Search over pressure for a wanted mean nearest-neighbour distance in Ni2SbAs (P-6m2)

At which pressure does the mean nearest-neighbour distance of Ni2SbAs (P-6m2) reach 2.453 Å, within 0.002 Å? Answered by SevenNet-l3i5 calculations in SevenNet 0.13.0. Runs are possible only at 0, 2, 4, 6 and 8 GPa.

Beginning at 0 GPa: 2.491 Å. Because pressure usually brings the atoms closer together and the current value is too high, 2 GPa is tried next. It gives 2.481 Å.

The last two points, joined by a straight line, give about 7.6 GPa. Closest available is 8 GPa, giving 2.453 Å. The target of 2.453 Å is met within tolerance, so the search stops here.